Finding a match in mean nearest-neighbour distance among crystals that contain titanium

The question is which of 17 crystals that contain titanium has a mean nearest-neighbour distance of 1.9233 Å, within 0.0300 Å. I calculated the mean nearest-neighbour distance with SevenNet-0+D3(BJ) in SevenNet, one candidate at a time.

The table lists the mean atomic mass of each candidate, which was known beforehand:

```
candidate    structure  mean atomic mass (u)
TiO2          P4_2/mnm                  26.6
BaSrTi2O6          R3m                  41.7
Ba2HfTiO6         Amm2                  59.7
CaTiO3            P4mm                  27.2
BaTiAl2O6          R32                  33.5
TiS3            P2_1/m                  36.0
Ba2ZrTiO6         P4mm                  51.0
TiSi2O6             C2                  22.2
Zr2HfTiO8           P2                  44.7
Cs2TiBr2Cl4       Imm2                  68.4
Ba3HfTi2O9        Pmm2                  55.3
HfTiCl8            P-1                  51.0
HfTiN2Cl2         Pmm2                  54.2
Zr2TiVS8         P-3m1                  44.8
Zr2HfTiS8        I-42m                  55.4
ZrHf2TiO8           Pm                  52.0
BaTiS3        P6_3/mmc                  56.3
```

The earlier results for crystals that contain titanium point to a trend: a higher mean atomic mass mostly goes along with a larger mean nearest-neighbour distance. That's what guides the choice here.

Starting with Cs2TiBr2Cl4, the calculated mean nearest-neighbour distance is 2.6868 Å.

Since the result is above the target, I picked a crystal with a lower mean atomic mass, BaTiAl2O6 with 33.5 u, and got 1.9216 Å.

This one meets the target of 1.9233 Å, so the search ends here after two runs.